The aim is to find which of 12 crystals that contain indium has a formation energy of −2.529 eV/atom, to within 0.090 eV/atom. The formation energy is calculated for one candidate at a time with r2SCAN in the unnamed plane-wave code.

The candidates and their mean nearest-neighbour distance, as obtained in earlier calculations, are tabulated below.

| candidate | mean nearest-neighbour distance (Å) |
|---|---|
| Al2InCuO4 (P-6m2) | 1.939 |
| NbInPb2O6 (Amm2) | 2.033 |
| Ga3In2P5 (I-4m2) | 2.412 |
| ScAl2InO6 (Cm) | 1.918 |
| ScIn5N6 (P31m) | 2.136 |
| ThIn4C4 (I4/m) | 2.281 |
| Ti4In2CO (P-3m1) | 2.329 |
| AlInO3 (P6_3/mmc) | 1.936 |
| Ti2InGe (P6_3/mmc) | 2.622 |
| Sc3InN (Pm-3m) | 2.412 |
| AlGa6In5Sb9As3 (Cm) | 2.618 |
| Ga2InCuTe4 (I-42m) | 2.676 |

For crystals that contain indium, previous results indicate that the formation energy is mostly higher where the mean nearest-neighbour distance is larger, and the search makes use of this. ScAl2InO6 is taken first, and its formation energy is −2.952 eV/atom. This is too low, so a crystal with a larger mean nearest-neighbour distance comes next: NbInPb2O6, whose mean nearest-neighbour distance is 2.033 Å. It gives −1.997 eV/atom. Drawing a straight line through the two latest results gives a mean nearest-neighbour distance of about 1.969 Å. Al2InCuO4, with 1.939 Å, is the nearest of those remaining and gives −2.339 eV/atom. This is too high, so a crystal with a smaller mean nearest-neighbour distance comes next: AlInO3, whose mean nearest-neighbour distance is 1.936 Å. It gives −2.549 eV/atom. With this the search is complete after four runs: this is the crystal required.